**Finding the pressure at which Mg2ZnCdO4 (R-3m) has the density we want**

Here is the question. At which pressure does the density of Mg2ZnCdO4 (R-3m) reach 6.01 g/cm³, within 0.02 g/cm³? We answer it with PBEsol calculations in VASP. Nothing between the listed points is computed. The available settings are 0, 5, 10 and 15 GPa.

Start with 0 GPa. The value comes out at 5.83 g/cm³. The value came out too low. What we know is that pressure raises the density. So 10 GPa is the sensible next step. It gives 6.15 g/cm³.

Use the last two points for a linear estimate. That gives about 5.6 GPa. The available setting nearest to it is 5 GPa, with 6.00 g/cm³. That is close enough to the target. The search took three runs.